**Finding the pressure that gives Rb (bcc) a desired elastic constant C12**

At which pressure does the elastic constant C12 of Rb (bcc) come to 11.2 GPa, within a tolerance of 0.9 GPa? To answer this, a series of PBEsol calculations was run in VASP. Calculations are available only at 2, 4, 6 and 8 GPa, so the answer can be given only in terms of these settings.

A first calculation at 8 GPa gives a value of 22.9 GPa. The opening run used a setting at the limit of the range, and its value turned out to be too high. This left only one side of the range open, so the search moved on to 6 GPa, where the value was 18.4 GPa. A linear estimate based on the last two runs puts the target near 2.8 GPa. Since the closest setting available is 2 GPa, the run is made there, with a result of 8.6 GPa. A straight line through the last two runs reaches the target at about 3.1 GPa. The nearest available setting is 4 GPa, which gives 13.3 GPa. Since the target of 11.2 GPa falls between the results at 2 GPa and 4 GPa, two adjacent settings, and neither is within the tolerance, the search concludes without a match. The nearer of the two is 4 GPa, which gave 13.3 GPa, and a linear interpolation suggests that the target would be reached near 3.1 GPa.